This section traces a search for the biaxial strain in the (001) plane at which the density of GaCoCuSb (Pmc2_1) equals 8.217 g/cm³, within 0.005 g/cm³, based on SevenNet-l3i5 calculations performed in SevenNet 0.13.0. It should be kept in mind that the calculations were restricted to -2, -1, 0, +1 and +2 %.

Starting at 0 %, the result is 8.262 g/cm³. The current value is too high, and the physics offers a clear guide here: stretching a crystal usually lowers its density. Following this, the search turns to +1 %, where the value is 8.234 g/cm³. A linear estimate from the last two results places the target near +1.6 %. We therefore run at +2 %, the closest available setting, and obtain 8.207 g/cm³. No available setting meets the target of 8.217 g/cm³ within the tolerance. The results for the neighbouring settings +1 % and +2 % bracket it, but both miss. Of the two, +2 % comes closest, giving 8.207 g/cm³, and linear interpolation places the target at roughly +1.6 %.